### Which of the crystals that contain manganese has the volume per atom I was after

The question is which of 12 crystals that contain manganese has a volume per atom of 11.02 Å³, within 0.30 Å³. I calculated the volume per atom one candidate at a time with PET-OMat-S in UPET 0.3.1.

The table below gives the known mean atomic mass of each candidate.

| candidate | structure | mean atomic mass (u) |
|---|---|---|
| MnCu2Sb | Heusler | 75.95 |
| MnInNiPd | F-43m | 83.72 |
| RbMnCuN2 | P-4m2 | 46.39 |
| Mn4Co3Pd | P4/mmm | 62.87 |
| MnFe2Ni3 | C2/m | 57.12 |
| MnFeB | P4/nbm | 40.53 |
| MnCoNiCu | P4mm | 59.03 |
| MnFeCo2Ni2 | P4mm | 57.67 |
| Mn3ZnSe3S | Pm | 62.40 |
| MnFe6Pt | Cmmm | 73.14 |
| MnO2 | I4_1/amd | 28.98 |
| VMn3O8 | C2/m | 28.65 |

In earlier results for crystals that contain manganese, the ones with a higher mean atomic mass mostly had a larger volume per atom, which is what I used here. First I calculated VMn3O8 and got 9.93 Å³. To bring the value up, MnO2 is chosen for its higher mean atomic mass (28.98 u). Result: 10.87 Å³. So MnO2, at 10.87 Å³, meets the target of 11.02 Å³ after two runs.